### Finding the strain along [11-20] under uniaxial stress that gives ZrTa5C6 (P-3m1) a target volume per atom

At which strain along [11-20] under uniaxial stress does the volume per atom of ZrTa5C6 (P-3m1) reach 11.14 Å³, within 0.01 Å³? Calculations with PBEsol in the unnamed plane-wave code answer this. The available settings are -1, 0, +1 and +2 %, and no other values can be run.

We start at +2 %. The result is 11.31 Å³. It is known that stretching a crystal usually gives it more volume. Since the value so far is too high, this points the search toward 0 %, and that setting gives 11.20 Å³.

The linear estimate from the last two runs is about -1.1 %. The closest setting we can use is -1 %, and there the result is 11.14 Å³. No more runs are needed, since this result is within the tolerance of the target.